**Screening of crystals of space group Cmcm for a chosen transverse speed of sound**

The task was to identify, among 12 crystals of space group Cmcm, a crystal with a transverse speed of sound of 2.2 km/s ± 0.1 km/s. I calculated candidates one by one using PET-OMat-S in UPET. The volume per atom of each candidate is known from earlier calculations and is listed below.

```
candidate,volume per atom (Å³)
TiHS2,15.344
ThGa,25.883
TiV2C,11.620
Li2NiAs2,16.665
FeCo6Pt,11.655
NiB,8.024
NiHS2,14.332
MgMn2Se3,20.539
Zr3BiN,19.351
Fe3NiB2,8.961
ScHf3N,18.532
TiAlAg2,16.924
```

I guide the choice by a trend seen in earlier results for crystals of space group Cmcm: those with a larger volume per atom mostly have a lower transverse speed of sound. I started with Fe3NiB2 and obtained 3.9 km/s. The result is above the target. Next came MgMn2Se3, with a larger volume per atom of 20.539 Å³, which gave 2.2 km/s. This is the crystal the search was meant to find, and no further candidates need checking.